Setting the lattice parameter a of Cs4TiGeCl12 (R-3m) through the choice of pressure

For Cs4TiGeCl12 (R-3m), which pressure brings the lattice parameter a to 6.9163 Å, within 0.0400 Å? Each trial is a PBE calculation in the unnamed code. The available settings are 0, 2, 4 and 8 GPa. There are no runs at any other setting.

At 2 GPa, the result is 7.1345 Å. Current value: too high. The physics says that pressure usually shortens the lattice parameters, so the next setting is 4 GPa, and it yields 6.9422 Å. That meets the target of 6.9163 Å within the tolerance, which ends the search.